### AlSb (zinc blende): choosing the pressure to obtain a given lattice parameter a

For AlSb (zinc blende), the aim is a lattice parameter a of 6.10 Å, within 0.01 Å, and the quantity to be varied is the pressure. The calculations were carried out at the PBEsol level in VASP 6.6.1. Calculations are, however, available only at 0, 2, 4 and 8 GPa, so the answer must be drawn from these settings alone.

At 0 GPa, the calculation yields 6.17 Å. 4 GPa is the setting taken next. The reasoning is straightforward: the value is at present too high, and pressure usually shortens the lattice parameters. At 4 GPa the calculation gives 6.04 Å. Taking the last two results to lie on a straight line gives an estimate of about 2.2 GPa, and the run is made at the nearest available setting, 2 GPa. It gives 6.10 Å. With the target met to within the tolerance, nothing further is required.